## Identifying a crystal with a given Debye temperature among crystals of three elements

Among 13 crystals of three elements, we look for a Debye temperature of 187.79 K, allowing a tolerance of 20.00 K. The Debye temperature is computed with LDA in Quantum ESPRESSO, one candidate at a time. The table below lists the volume per atom of the candidates, as obtained in earlier calculations.

```
candidate	volume per atom (Å³)
Mg3ZnO4 (P4/mmm)	9.1
Ba2TeSe (P4/mmm)	37.6
Zn4TeSe3 (P-43m)	22.9
Zn2TeSe (P3m1)	24.3
Al2PN (P-4m2)	14.4
Sc2ZrB6 (R-3m)	9.7
PbGeO3 (cubic perovskite)	11.0
GaBiO3 (R3c)	11.6
WMoN2 (Pmm2)	9.8
ZrCO4 (I4_1/amd)	9.1
Hg2SeS (P3m1)	26.3
GaB2P3 (P3m1)	13.8
HfAlCu2 (Heusler)	14.0
```

In crystals of three elements, as earlier results show, those with a larger volume per atom mostly have a lower Debye temperature. The search is directed accordingly.

The first candidate is Sc2ZrB6, with a Debye temperature of 1069.47 K. The result lies above the target. Moving to a larger volume per atom, we calculate Ba2TeSe (volume per atom 37.6 Å³) and find 198.21 K. With this result, the crystal sought has been found, after two runs in total.